Searching crystals that contain silicon for a wanted density of states near the Fermi level

Using rSCAN in GPAW 26.7.0, I compute the density of states near the Fermi level of one candidate after another among 12 crystals that contain silicon until one is at 0.237 states/eV per atom to within 0.007 states/eV per atom. The structures are not relaxed at this level. I took them from a rev-vdW-DF2 relaxation done beforehand. I list the known mean atomic mass of every candidate here:

| candidate | mean atomic mass (u) |
|---|---|
| ZrSiC2 (P-6m2) | 35.83 |
| SiSeBr2 (C2/m) | 66.72 |
| Si2GeSnC2 (P3m1) | 45.26 |
| Si3Sn2Pb2C3 (P3m1) | 77.21 |
| SiSeI2 (C2/m) | 90.21 |
| CdSiO2 (P-6m2) | 43.12 |
| Si4GeC3 (P3m1) | 27.63 |
| Si4Ge2SnC3 (P3m1) | 41.23 |
| Si3Ge2Sn2C3 (P3m1) | 50.30 |
| CdSiSe2 (P-6m2) | 74.61 |
| Si4Ge2PbC3 (P3m1) | 50.08 |
| CdSiS2 (P-6m2) | 51.15 |

For crystals that contain silicon, earlier results suggest that when the mean atomic mass is higher, the density of states near the Fermi level is mostly higher as well. That guides my next pick.

The first candidate is Si4GeC3, and its density of states near the Fermi level comes out as 0.190 states/eV per atom. Too low. I moved to ZrSiC2, whose mean atomic mass is higher (35.83 u), and got 0.150 states/eV per atom. The result for ZrSiC2 moved away from the target, against the rule of thumb, so the mean atomic mass is not all that counts. To bring the value up I chose CdSiS2, whose mean atomic mass of 51.15 u is higher. Its result is 0.155 states/eV per atom. To bring the value up I chose SiSeBr2, whose mean atomic mass of 66.72 u is higher. Its result is 0.235 states/eV per atom. That matches 0.237 states/eV per atom within tolerance, so I have my crystal.